At which share of O replaced by S does SrNiO3 (P6_3/mmc) attain a mean nearest-neighbour distance of 2.0610 Å, within 0.0100 Å? The question was addressed by a series of r2SCAN calculations in the unnamed code. The runs are restricted to the settings 0, 33.3, 66.7, 83.3 and 100 %.

The search was started at 0 %, where a value of 2.0259 Å was obtained. The first run was made at the extreme end of the available settings, and its result was too low. Only settings on one side therefore remain, and 66.7 % was taken next. It gave 2.2216 Å. Since the target is bracketed by the runs at 0 % and 66.7 %, the next run was placed at 33.3 %, giving 2.0935 Å. No setting meets the target. The target of 2.0610 Å lies between the results for the neighbouring settings 0 % and 33.3 %, but neither is within the tolerance. The closest result, 2.0935 Å, was obtained with 33.3 %. Linear interpolation between the two results reaches the target at about 17 %.